Target: a volume per atom of 10.259 Å³ for Zr2SiGeO8 (I-4), within 0.030 Å³. Parameter: biaxial strain in the (110) plane. Method: rigid-ion Morse in LAMMPS. Calculations are available only at the following settings: -1.5, 0, +1.5 and +3 %.

At +1.5 %, the calculated value is 10.446 Å³. Stretching a crystal usually gives it more volume, and the value so far is too high. The next run accordingly uses 0 % and yields 10.248 Å³.

The deviation from the target is within the tolerance, which ends the search. Interpolated between the calculated settings, the point at which the value equals 10.259 Å³ lies at about +0.08 %.